## Finding the strain along [001] under uniaxial stress that gives NaZn2Ge2 (I4/mmm) the mean nearest-neighbour distance we want

Our task is to find the strain along [001] under uniaxial stress at which NaZn2Ge2 (I4/mmm) has a mean nearest-neighbour distance of 2.6219 Å, within 0.0020 Å. We shall do this by running PBEsol calculations in the unnamed plane-wave code. We are limited to a fixed set of settings here, namely -2, -1, 0, +1 and +2 %, so no other values can be chosen.

The first run, at 0 %, gives 2.6379 Å. With the value currently too high, we can use the fact that stretching a crystal usually moves its atoms apart. This points us to -2 %, which gives 2.6220 Å. The result is close enough to the target value of 2.6219 Å, so no further runs are needed.